## Worked exercise: setting the density of SrF2 (fluorite) through the share of Sr replaced by Ba

Task: find the share of Sr replaced by Ba that gave SrF2 (fluorite) a density of 4.672 g/cm³, to within 0.040 g/cm³. The calculations were done with PBEsol in VASP 6.6.1. Only 0, 25, 50, 75 and 100 % were open to calculation, so the answer had to be chosen from among these values.

The first run, at 25 %, gave 4.554 g/cm³. The value was too low. Since one run could not tell us the direction, we tried 0 % next and obtained 4.349 g/cm³. Treating the last two results as lying on a straight line gave an estimate of about 39 %, so the next run was made at 50 %, yielding 4.742 g/cm³. No setting met the target. The results for 25 % and 50 %, two neighbouring settings, bracketed 4.672 g/cm³, but both lay outside the tolerance. The nearest was 50 % at 4.742 g/cm³, and linear interpolation between them put the target at roughly 41 %.